Searching crystals that contain manganese for a given maximum atomic spin moment

The question here is which of 11 crystals that contain manganese reaches a maximum atomic spin moment of 2.32 μB, within 0.06 μB. Candidates are calculated one after the other with PBEsol, using SIESTA 5.4.2.

Previous calculations provide the volume per atom of each candidate. They are summarised in the table below.

```
candidate           volume per atom (Å³)
MnFe2Co (Cmmm)                     10.86
MnO2 (I4_1/amd)                    10.20
Mn3Au3O8 (R32)                     12.30
MnNiP (P-62m)                      11.06
Mn4HgPb (P-6m2)                    16.15
Mn2CrS3 (C2/m)                     13.96
Sr2MnAlO6 (P4/mmm)                 10.79
Mn2Co2N (P4/mmm)                   10.15
Mn2Co2N (Cmmm)                      9.98
MnPb (CsCl type)                   21.21
MnInCdCu (P4mm)                    16.33
```

Within crystals that contain manganese, previous results show a link between the two properties: a larger volume per atom mostly means a larger maximum atomic spin moment. The next candidate is chosen with this in mind. MnInCdCu is calculated first, with a result of 3.37 μB. To bring the result down, the search picks a crystal with a smaller volume per atom: MnFe2Co (10.86 Å³). It gives 2.36 μB. This crystal fits the search, and no further candidates are needed.